To locate the biaxial strain in the (0001) plane that brings the volume per atom of Li2IrOsO6 (R-3) to 10.055 Å³ (tolerance 0.010 Å³), we carried out a series of PBE calculations with VASP. Calculations are available only at the following settings: -3, -2, -1 and 0 %.

An initial calculation at -2 % yields 9.868 Å³. Because stretching a crystal usually gives it more volume, a value that is too low indicates on which side the target lies. The next run was therefore made at -1 % and yielded 9.965 Å³. A linear estimate from the last two results places the target near -0.1 %. At the closest available setting, 0 %, we obtain 10.055 Å³. This lies within the tolerance of the target value, and the search therefore stops here.